### Candidates for a target effective hole mass among crystals that contain selenium

Among 13 crystals that contain selenium, one with an effective hole mass of 0.9 mₑ, within 0.1 mₑ, is sought. Calculations use LDA in SIESTA, one candidate per run.

For each candidate, minimum direct gap is already available from earlier calculations:

| candidate | minimum direct gap (eV) |
|---|---|
| AlGaSe3 (Cm) | 0.92 |
| NaIn2CuTe2Se2 (C2) | 0.35 |
| Cd2PbTe2Se (Imm2) | 1.10 |
| MgPb5Se2S4 (Amm2) | 0.79 |
| Mo2Se3S (P3m1) | 1.27 |
| Mg3Te2Se (P3m1) | 1.89 |
| Cd4SeS3 (Pm) | 1.01 |
| ZnSe (R3m) | 1.38 |
| MgScSe2I (I-4m2) | 1.76 |
| CsLiSe (P4/nmm) | 2.43 |
| In3Se2S (Cm) | 0.32 |
| MgCd2Se3 (I-4m2) | 1.17 |
| ZrPbSeO2 (P4/mmm) | 1.07 |

Earlier results for crystals that contain selenium show that a larger minimum direct gap mostly goes with a larger effective hole mass. This guides the choice among crystals that contain selenium.

1. The first candidate is ZnSe, with an effective hole mass of 0.2 mₑ.
2. The result is below the target, so the next candidate has a larger minimum direct gap: CsLiSe, at 2.43 eV. It gives 0.9 mₑ.

This crystal is the one sought. The search is complete.